The search looks among 11 crystals of space group Pmc2_1 that contain nitrogen for one with a band gap of 0.548 eV ± 0.100 eV. Candidates are calculated one by one with PBEsol in Quantum ESPRESSO. The candidates and their volumes per atom, as obtained in earlier calculations, are as follows.

| candidate | volume per atom (Å³) |
|---|---|
| Ga2PN | 15.3 |
| Al2PN | 14.7 |
| AlBN2 | 8.1 |
| ScGaN2 | 12.6 |
| ScInN2 | 14.7 |
| ScAlN2 | 11.7 |
| In2PN | 19.9 |
| AlSbN2 | 16.0 |
| InBPN | 13.6 |
| AlBSbN | 17.1 |
| Ga2AsN | 16.3 |

For crystals of space group Pmc2_1 that contain nitrogen, earlier results indicate that the band gap is mostly smaller where the volume per atom is larger. The choice of candidates follows this trend.

We start with Ga2AsN: 0.000 eV.

That is too low, so a crystal with a smaller volume per atom comes next: Al2PN, with a volume per atom of 14.7 Å³. It gives 0.487 eV.

This crystal fits the requirement within the tolerance, which completes the search after two runs.